How the volume per atom of V3S4 (P6_3/m) responds to strain along [11-20] under uniaxial stress

This search looks for the strain along [11-20] under uniaxial stress that brings the volume per atom of V3S4 (P6_3/m) to 16.579 Å³. A deviation of up to 0.009 Å³ is accepted. All runs use CHGNet 0.3.0 in the chgnet package. The set of possible settings was limited to -0.8, 0, +0.8 and +1.6 %.

A first calculation at 0 % returns 16.625 Å³. The result so far is too high. It is known that stretching a crystal usually gives it more volume. The next run therefore uses -0.8 %. It gives 16.574 Å³. This is close enough to the target value of 16.579 Å³. The search therefore ends.